Calculations with rSCAN in VASP are used to identify, among 10 films that contain phosphorus, a crystal with an electron affinity of 3.694 eV, within 0.080 eV. Candidates are taken one at a time. The crystal structures were relaxed beforehand with r2SCAN, a different method from the one used for these values. Values of band gap from earlier calculations are available for all candidates and are given below.

```
candidate       crystal structure    film  band gap (eV)
GaInP2(11-20)                 R3m   4.0 Å           2.15
B2PN(11-20)                   R3m   8.6 Å           0.58
Al3AsPN(11-20)               P3m1   7.3 Å           1.68
Al2PN(100)                  P-4m2  16.0 Å           1.00
AlB3P2N2(010)                  Cm   7.6 Å           1.03
In3SbP2(010)                 Imm2   6.4 Å           0.31
Al4As3P(010)                   Cm   9.9 Å           2.01
Ga5As3P2(100)                Imm2   7.9 Å           1.38
SrCaPCl(110)               P4/mmm   9.1 Å           1.15
Sr3P4(010)                   Fdd2  12.9 Å           1.12
```

In selecting candidates, use was made of the observation that films that contain phosphorus with a larger band gap mostly have a smaller electron affinity, according to earlier results.

The first candidate is Al4As3P(010), with a calculated electron affinity of 3.813 eV.

To lower the result, a candidate with a larger band gap is selected: GaInP2(11-20) (2.15 eV), giving 3.656 eV.

Its value lies within the tolerance, and it is thus the crystal sought.